Using PBEsol in VASP 6.6.1, we looked for the biaxial strain in the (0001) plane at which the density of LiI (wurtzite) comes to 3.58 g/cm³, allowing a deviation of 0.01 g/cm³. The available runs are restricted to -2.25, -1.5, -0.75 and 0 %, and intermediate settings were not computed.

The first run, at 0 %, gives 3.49 g/cm³. It is known that stretching a crystal usually lowers its density. As the value so far is too low, the search turned to -0.75 %, where the result was 3.52 g/cm³. A linear estimate from the last two runs points to about -2.25 %. We used -2.25 %, as near to this as possible, and found 3.58 g/cm³. That is close enough to the target, 3.58 g/cm³, and the search stops here after three runs.